**Screening crystals that contain gallium for a target estimated Vickers hardness**

Calculations with PET-MAD-S 1.6+D3(BJ) in UPET 0.3.1, done for one candidate at a time, are used to find which of 10 crystals that contain gallium has an estimated Vickers hardness of 5.1 GPa, within 0.3 GPa.

For each candidate, earlier calculations provide the bulk modulus:

```
candidate,bulk modulus (GPa)
Ga3In2P5 (C2),75.22
Al4GaAsP4 (R3m),79.43
AlGa3P2N2 (Cm),121.07
AlGaIn2As2P2 (Fmm2),68.29
AlGaInP3 (P3m1),76.10
AlGa2P3 (P3m1),82.06
GaIn3P4 (P-43m),70.15
Al3GaP2N2 (Cmc2_1),131.66
AlGa4Sb5 (I-4),51.64
Ga6In6Sb9AsP2 (P1),51.10
```

Since earlier results for crystals that contain gallium show a higher estimated Vickers hardness mostly where the bulk modulus is higher, the candidates are chosen with this in mind.

1. A first calculation, for AlGa3P2N2, yields an estimated Vickers hardness of 10.8 GPa.
2. With the value above the target, AlGa4Sb5 is tried next for its lower bulk modulus of 51.64 GPa. The result is 4.2 GPa.
3. The last two results, joined by a straight line, point to a bulk modulus of about 61.11 GPa. Taking AlGaIn2As2P2 (68.29 GPa), the closest remaining, gives 5.3 GPa.

The target of 5.1 GPa is met within the tolerance by this crystal, and no further candidates are needed.